### Target change in volume per atom in point defects in crystals that contain nitrogen

The task is to find, among 12 point defects in crystals that contain nitrogen, one with a change in volume per atom of 2.5 %, within 0.2 %. Candidates are calculated one by one with SevenNet-l3i5 in SevenNet.

We start from earlier calculations of the distance to the site's neighbours. The table gives it for every candidate.

```
candidate   crystal structure                                                              defect  mean distance to neighbours (Å)
AlGaPN                   P3m1                                                              25% Pb                            2.578
Ti4NbN5                  Immm                                                               10% O                            2.239
GaNO4                     I-4                                          Cd-doped, cell of 24 atoms                            2.202
Zr3CN                     R3c                                           O-doped, cell of 30 atoms                            2.322
Ti7CN6                   R-3m                                                            4.76% Zr                            2.208
LiZnN            half-Heusler                                          Hg-doped, cell of 48 atoms                            2.394
Si2GeSn3N8                 Pm                                                             6.25% C                            1.994
ScN                 rock salt                                                              3.7% S                            2.432
Zr4HfC2N3                  Cm                                           P-doped, cell of 30 atoms                            2.468
InAlN2                     Cm  O-doped, +1% biaxial strain in the (10-10) plane, cell of 32 atoms                            2.155
Ga3AlN4                  P3m1                                                             4.17% C                            1.959
Si3Sn3N8                   Pm                                           B-doped, cell of 28 atoms                            1.645
```

Earlier results for point defects in crystals that contain nitrogen show that a larger distance to the site's neighbours mostly goes with a larger change in volume per atom. This guides the choice among these candidates. For the first candidate, B-doped Si3Sn3N8, the change in volume per atom is -2.1 %. This is too low. The next candidate should have a larger distance to the site's neighbours. Si2GeSn3N8 with 6.25% C, at 1.994 Å, gives 1.3 %. A straight line through the last two results puts the target at a distance to the site's neighbours of about 2.117 Å. Of the remaining candidates, O-doped InAlN2 comes nearest, at 2.155 Å. It gives 0.2 %. With O-doped InAlN2, the value went the wrong way. The distance to the site's neighbours alone does not decide the outcome. We go on. Since the result is too low, the next choice is O-doped Zr3CN, with a larger distance to the site's neighbours of 2.322 Å. The calculation gives -0.7 %. Contrary to the rule of thumb, O-doped Zr3CN moved the result away from the target. The distance to the site's neighbours does not account for everything. More candidates follow. Since the result is too low, the next choice is P-doped Zr4HfC2N3, with a larger distance to the site's neighbours of 2.468 Å. The calculation gives 2.4 %. Its result lies within the tolerance of the target value, 2.5 %. This crystal is the one sought.